## Screening crystals that contain aluminium for a target band gap

This search covers 9 crystals that contain aluminium. It seeks a band gap of 2.713 eV (tolerance 0.070 eV) and calculates it with HSE06 in VASP for one candidate at a time. Before these calculations, each structure was relaxed with PBE.

Known mean atomic masses of the candidates:

| candidate | structure | mean atomic mass (u) |
|---|---|---|
| YAl3N4 | Pm-3m | 28.2 |
| Al4GaSb5 | R3m | 78.6 |
| AlGa2Sb2P | P3m1 | 73.5 |
| Al2GaAs2P | Imm2 | 50.8 |
| Al3Ga2Sb3As2 | Cm | 73.6 |
| Sc2AlInN4 | Cmmm | 36.0 |
| AlF3 | ReO3 type | 21.0 |
| Sc2Al3InN6 | Cm | 30.8 |
| Be2AlN2Cl | P-6m2 | 18.1 |

Earlier results for crystals that contain aluminium show that those with a higher mean atomic mass mostly have a smaller band gap. This guides the choice here. The first candidate is AlGa2Sb2P. Its band gap comes out at 0.000 eV. Below the target. A lower mean atomic mass is tried with Al2GaAs2P (50.8 u), which gives 2.194 eV. That is too low, so a crystal with a lower mean atomic mass is next: Sc2AlInN4, at 36.0 u. It gives 2.081 eV. Sc2AlInN4 goes the wrong way despite its mean atomic mass. Other factors count too, and the search continues. To bring the value up, YAl3N4 follows, whose mean atomic mass of 28.2 u is lower. Result: 2.673 eV. With this result the search is complete: this crystal meets 2.713 eV.